Among 15 films with (001) faces, we seek one whose surface energy equals 0.526 J/m² within 0.090 J/m², evaluating the candidates one after another with PBEsol in VASP 6.6.1. Values of the mean nearest-neighbour distance from earlier calculations are available for all candidates and appear in the table that follows.

| candidate | crystal structure | film | mean nearest-neighbour distance (Å) |
|---|---|---|---|
| Cd2P3I(001) | C2/c | 11.1 Å | 2.4624 |
| FeCo4(001) | C2/m | 15.8 Å | 2.4002 |
| NiPd2IrGe2(001) | P-4m2 | 12.7 Å | 2.4682 |
| MgMnGe(001) | P4/nmm | 19.3 Å | 2.5564 |
| PbS(001) | rock salt | 9.0 Å | 2.8543 |
| VO2(001) | rutile | 4.2 Å | 1.8005 |
| HfNi(001) | Cmcm | 8.0 Å | 2.5396 |
| Nb5Te4(001) | I4/m | 7.3 Å | 2.7522 |
| In(001) | I-43d | 9.0 Å | 3.0422 |
| KHgS(001) | C2/m | 7.1 Å | 2.8126 |
| Co2Si(001) | Pnma | 10.5 Å | 2.2819 |
| Hf3S4(001) | C2/m | 16.9 Å | 2.5079 |
| LaC2(001) | I4/mmm | 9.8 Å | 1.7078 |
| La2SO6(001) | C2/c | 7.9 Å | 1.8303 |
| SrNiO2(001) | Cmcm | 5.6 Å | 2.0100 |

Previous results for films with (001) faces suggest that their surface energy mostly falls as the mean nearest-neighbour distance rises, being lower where the mean nearest-neighbour distance is larger. This relation guided which candidates were tried. For the first candidate, HfNi(001), the calculation gives 2.246 J/m². The result is above the target, so In(001), with a larger mean nearest-neighbour distance of 3.0422 Å, is calculated next and gives 0.542 J/m². That places it within the tolerance, and the search concludes after two runs.